To identify a crystal with a maximum zone-centre phonon frequency without LO shift of 452.4 cm⁻¹ (tolerance 20.0 cm⁻¹) among 11 crystals of two elements, candidates were calculated sequentially with WC in SIESTA 5.4.2. Known values of the mean atomic mass for all candidates are given in the following table.

\begin{tabular}{lr}
\hline
candidate & mean atomic mass (u) \\
\hline
AlRu (CsCl type) & 64.03 \\
Sr2N (R-3m) & 63.08 \\
SnPb (NiAs type) & 162.95 \\
Cu2O (Pn-3m) & 47.70 \\
HfAu2 (I4/mmm) & 190.81 \\
Ag3Bi (Cu3Au type) & 133.15 \\
AlSb (wurtzite) & 74.37 \\
SnTe (R3m) & 123.16 \\
PbO2 (rutile) & 79.73 \\
MgZn (P4/mmm) & 44.84 \\
TaSi (rock salt) & 104.52 \\
\hline
\end{tabular}

The selection uses a trend from earlier results for crystals of two elements: where the mean atomic mass is higher, the maximum zone-centre phonon frequency without LO shift is mostly lower.

First run: AlRu, with a maximum zone-centre phonon frequency without LO shift of 318.5 cm⁻¹.

Too low. Moving to a lower mean atomic mass, the next run is Cu2O (mean atomic mass 47.70 u), with a result of 660.3 cm⁻¹.

Fitting a straight line to the last two points, the target corresponds to a mean atomic mass near 57.63 u. Sr2N, at 63.08 u, is the nearest candidate left and yields 372.0 cm⁻¹.

The three runs completed do not yield the wanted crystal. Taken together with the search rule, they bound its mean atomic mass between 47.70 u and 63.08 u. None of the candidates not yet computed has a mean atomic mass in that interval, so the search stops here. The closest result was Sr2N's, at 372.0 cm⁻¹.